Task: find the pressure that brings the lattice parameter c of InCuO2 (P6_3/mmc) to 11.5258 Å (tolerance 0.0020 Å). Method: PBEsol, program: VASP. The set of settings for which results can be obtained is limited to 0, 2, 4 and 8 GPa.

Starting at 0 GPa gives 11.5373 Å.

The current result is too high. It is known that pressure usually shortens the lattice parameters. The search therefore moves to 2 GPa, which yields 11.5248 Å. The deviation from the target 11.5258 Å is within the tolerance. The search ends here.